For Ag (fcc), the share of Ag replaced by Au is sought at which the lattice parameter a comes to 4.0768 Å, with a tolerance of 0.0010 Å. The runs are PET-OMAD-S calculations performed in UPET 0.3.1. The available runs are restricted to 0, 25, 50, 75 and 100 %, and no intermediate settings can be computed.

A first calculation at 50 % gives 4.0620 Å.

The first result lies below the target, but the direction in which to proceed cannot be inferred from one run. At 0 %, the value is 4.0495 Å.

The last step was in the wrong direction. A run on the other side, at 100 %, yields 4.0766 Å.

With this result inside the tolerance, the search ends.